The task was to find which of 11 films with (010) faces has a net spin moment per atom of 0.805 μB, within 0.040 μB. The net spin moment per atom was calculated for one candidate at a time with WC in SIESTA 5.4.2. The geometries used were taken from prior relaxations with PBE.

Values of density of states near the Fermi level for all candidates, taken from previous calculations, were as follows.

| candidate | crystal structure | film | DOS within 0.2 eV of the Fermi level (states/eV per atom) |
|---|---|---|---|
| MnCoP(010) | Pnma | 6.9 Å | 0.67 |
| TiRuO4(010) | Cmmm | 13.3 Å | 0.59 |
| Mn2Fe3B5(010) | – | 7 Å, Mn at the surface | 0.71 |
| FeNiB2(010) | Amm2 | 8.7 Å | 0.52 |
| CoNi3Pd2(010) | Amm2 | 7.5 Å | 1.50 |
| VWO4(010) | Cmmm | 13.7 Å | 0.49 |
| FeB(010) | – | 7 Å, Fe at the surface | 0.96 |
| TiCrO4(010) | Cmmm | 13.0 Å | 0.29 |
| Fe3Co2B5(010) | – | 7 Å, Co at the surface | 0.84 |
| FeCo2Pt3(010) | C2/m | 5.7 Å | 1.36 |
| Fe3Pd(010) | Cmmm | 8.4 Å | 0.79 |

Earlier results for films with (010) faces showed that those with a higher density of states near the Fermi level mostly had a larger net spin moment per atom. This trend was used to choose the next candidate. The initial candidate, Fe3Pd(010), yielded a net spin moment per atom of 2.169 μB. The value was above the target. TiCrO4(010) followed, with a lower density of states near the Fermi level of 0.29 states/eV per atom, and yielded 0.333 μB. A linear estimate from the last two results placed the target near a density of states near the Fermi level of 0.42 states/eV per atom. The closest remaining candidate, VWO4(010) at 0.49 states/eV per atom, returned 0.361 μB. The value was below the target. Mn2Fe3B5(010) followed, with a higher density of states near the Fermi level of 0.71 states/eV per atom, and yielded 0.839 μB. This crystal fulfilled the target, 0.805 μB, and the search ended after four runs.